**Tuning the volume per atom of MnFeCo3Ni3 (P-4m2) by biaxial strain in the (001) plane**

I sought the biaxial strain in the (001) plane at which the volume per atom of MnFeCo3Ni3 (P-4m2) comes to 11.190 Å³ with a tolerance of 0.010 Å³, running PET-OMat-S calculations in UPET at several settings. The available data are limited to the settings 0, +1.2, +2.4 and +3.6 %.

I started the search at 0 %, where the value comes out as 11.102 Å³. The search has so far produced a value that is too low. As stretching a crystal usually gives it more volume, the setting to try next is +2.4 %. Its result is 11.280 Å³. A linear estimate from the last two results places the target near +1.2 %. I therefore ran at +1.2 %, the closest setting available, which gives 11.193 Å³. That is close enough to 11.190 Å³, and the search is complete.